The task is to find, among 10 crystals of the Cu3Au type that contain platinum, a crystal whose lattice parameter a is 3.741 Å within 0.010 Å. We use rSCAN in VASP and calculate one candidate after the other.

Each candidate comes with a known mean atomic mass, shown in this table.

\begin{tabular}{lr}
\hline
candidate & mean atomic mass (u) \\
\hline
PtRu3 & 124.57 \\
Fe3Pt & 90.65 \\
FePt3 & 160.27 \\
YPt3 & 168.54 \\
LuPt3 & 190.05 \\
ScPt3 & 157.55 \\
Al3Pt & 69.01 \\
Ni3Pt & 92.79 \\
InPt3 & 175.01 \\
TiPt3 & 158.28 \\
\hline
\end{tabular}

To choose the next candidate, we use a trend seen in earlier results for crystals of the Cu3Au type that contain platinum: those with a higher mean atomic mass mostly have a larger lattice parameter a.

First we calculate ScPt3 and obtain 3.984 Å. The result is above the target. We therefore pick a crystal with a lower mean atomic mass, Fe3Pt (90.65 u), and get 3.738 Å. We are within the tolerance now, so the search stops here with this crystal after two runs.